A target Fermi velocity of 8.278 ×10⁵ m/s for Zr2CN (R-3m), within 0.020 ×10⁵ m/s, is approached by varying the biaxial strain in the (0001) plane, with each run computed using LAK in VASP 6.6.1. Structural relaxation was performed separately, using r2SCAN, before the properties were computed. Calculations were restricted to 0, +1, +2 and +3 %.

An initial run at +1 % yields 8.552 ×10⁵ m/s. As this value lies above the target and the direction of change is not yet known, a second run is performed at +2 %, giving 8.438 ×10⁵ m/s. Linear estimation based on the last two runs gives a setting of about +3.4 %. The run at +3 %, the closest available, results in 8.269 ×10⁵ m/s. The tolerance is therefore satisfied, and the search was completed after three runs.